ScBO3 (R-3c): setting lattice thermal conductivity at 300 K by pressure

This search looks for the pressure at which the lattice thermal conductivity at 300 K of ScBO3 (R-3c) comes to 17.08 W/(m K), to within 0.07 W/(m K). PET-MAD-S 1.6 calculations, run in UPET 0.3.1. Runs are possible only at 0, 1.5, 3 and 4.5 GPa.

At 0 GPa the result is 15.97 W/(m K). Starting at an end of the range gave a value that was too low. That leaves settings on one side only. The next run uses 3 GPa and gives 17.09 W/(m K). That meets the target of 17.08 W/(m K) within tolerance. Search closed after two runs.